The pressure of Re (Pm-3m) is to reach -2 GPa, within 2 GPa, by choice of the volume per atom. Runs use RPBE in the unnamed plane-wave code. Calculations can be run at 16.007, 17.399, 18.095, 18.791 and 19.487 Å³ only.

The first run, at 16.007 Å³, gives 24 GPa.
The value so far is too high. Since a smaller volume means a higher pressure, the next run uses 18.095 Å³, which gives -10 GPa.
The last two runs, joined by a straight line, put the target at about 17.60 Å³. The run at 17.399 Å³, nearest available, gives -1 GPa.
This is within the tolerance. The search is complete after three runs.